## Finding the biaxial strain in the (001) plane at which Ag3SnP7 (P2_1/m) reaches a given effective hole mass

Consider Ag3SnP7 (P2_1/m). Calculations with PBEsol in CP2K are used to find the biaxial strain in the (001) plane at which its effective hole mass equals 0.592 mₑ, to within 0.010 mₑ. Before these calculations, the structures were relaxed with r2SCAN, a different method. Runs are available only at 0, +1, +2 and +3 %, and no intermediate settings may be used.

Our first run is made at 0 %, and it gives 0.544 mₑ. The value from the first run, made at an extreme setting, is too low. Because no setting lies further out on that side, the search must turn toward the others, and the next run, with +1 %, gives 0.562 mₑ.

Drawing a straight line through the last two results, we expect the target near +2.7 %. We therefore run at +3 %, the closest setting available, and obtain 0.775 mₑ. The results at +1 % and +3 % bracket the target, so we choose +2 % between them. This gives 0.592 mₑ. The result lies within the tolerance, and the search for 0.592 mₑ is complete after four runs.